The question here is which biaxial strain in the (001) plane brings the mean nearest-neighbour distance of W2Mo2TeSe7 (Pm) to 2.542 Å within 0.001 Å. It is answered with PBE+D3(BJ) calculations in VASP. At settings other than -2, -1, 0, +1 and +2 %, no runs could be done.

We start at 0 %, which gives 2.548 Å.

Up to this point the value was too high. It is known that stretching a crystal usually moves its atoms apart, so the search moved to -1 % and obtained 2.542 Å. The result lies close enough to 2.542 Å to count as a match, and the search stopped here.